We want the biaxial strain in the (001) plane that brings the strain normal to the plane of TiO2 (I4_1/amd) to -1.42 %, to within 0.20 %. Calculations with Buckingham in LAMMPS are used to find it. The workflow can run calculations only at -2, -1, +1 and +2 %.

At +1 %, the first calculation gives -0.92 %.

The current value is too high. Since a crystal that is stretched in a plane usually gets thinner across it, the next setting has to lie on the side that corrects this, which is +2 %. It gives -1.72 %.

The search ends without a setting inside the tolerance. The target of -1.42 % falls between the results of +1 % and +2 %, two neighbouring settings, but neither lands close enough. The better of them is +2 %, at -1.72 %. Linear interpolation between the two results gives about +1.6 % for the target.